We searched 15 crystals of space group I4mm that contain oxygen for a Young's modulus of 115.14 GPa (tolerance 10.00 GPa), calculating one candidate after another with PBEsol in the unnamed plane-wave code. From earlier calculations, the candidates have the following mean nearest-neighbour distances:

```
candidate       mean nearest-neighbour distance (Å)
Y4Cu4SeS3O4                                    2.29
BaSr3Sb2O                                      2.88
Th4SeS3O4                                      2.58
KNa2AgO2                                       2.19
LaBiTeO2                                       2.56
Na2TlAgO2                                      2.15
Ac4Br3ClO4                                     2.75
Th4Se3SO4                                      2.61
ZrTi2N2O                                       2.10
HfTi2N2O                                       2.09
Ba3SrNb2Al2O12                                 2.11
BaSr2CaSb2O                                    2.79
BaTa2Al2Pb3O12                                 2.09
Ac4BrCl3O4                                     2.72
Y4Cu4Se3SO4                                    2.31
```

Earlier results for crystals of space group I4mm that contain oxygen suggest that the Young's modulus is mostly lower where the mean nearest-neighbour distance is larger, and the search uses this as a guide.

1. Starting with Ba3SrNb2Al2O12, we obtain 269.79 GPa.
2. The result is above the target, so we moved to LaBiTeO2, whose mean nearest-neighbour distance is larger at 2.56 Å. It gives 87.73 GPa.
3. The result is below the target, so we moved to Y4Cu4Se3SO4, whose mean nearest-neighbour distance is smaller at 2.31 Å. It gives 109.53 GPa.

This is the crystal sought, so the search ends here.